### Finding a crystal with a chosen volume per atom among crystals that contain copper

The question is which of 13 crystals that contain copper has a volume per atom of 10.80 Å³, to within 0.40 Å³. To answer it, we calculate the volume per atom candidate by candidate, using LDA+U in SIESTA 5.4.2.

The mean atomic mass is already known for every candidate. Here it is:

<table>
<tr><th>candidate</th><th>structure</th><th>mean atomic mass (u)</th></tr>
<tr><td>BaCu2O2</td><td>I4_1/amd</td><td>59.28</td></tr>
<tr><td>AlInCu2Se4</td><td>P-3m1</td><td>73.10</td></tr>
<tr><td>NaCuO</td><td>I4/mmm</td><td>34.18</td></tr>
<tr><td>ScInCu2O4</td><td>P-3m1</td><td>43.86</td></tr>
<tr><td>ScGaCu2O4</td><td>P-3m1</td><td>38.22</td></tr>
<tr><td>ScAlCu2O4</td><td>P-3m1</td><td>32.88</td></tr>
<tr><td>AlInCu2O4</td><td>P-3m1</td><td>41.61</td></tr>
<tr><td>LiCuO</td><td>I4/mmm</td><td>28.83</td></tr>
<tr><td>CuBiO2</td><td>P2_1/m</td><td>76.13</td></tr>
<tr><td>KCuO</td><td>I4/mmm</td><td>39.55</td></tr>
<tr><td>AlGaCu2O4</td><td>P-3m1</td><td>35.97</td></tr>
<tr><td>BaCuSF</td><td>P4/nmm</td><td>62.98</td></tr>
<tr><td>AlInCu2S4</td><td>P-3m1</td><td>49.64</td></tr>
</table>

Earlier results tell us something useful about crystals that contain copper: when the mean atomic mass is higher, the volume per atom is mostly larger as well. This guides which candidate we pick.

The first candidate is AlInCu2S4, which gives 20.10 Å³. The value is above the target. We move to a lower mean atomic mass and pick ScAlCu2O4, with 32.88 u, which gives 10.94 Å³. This crystal matches the target of 10.80 Å³, so we are done after two runs.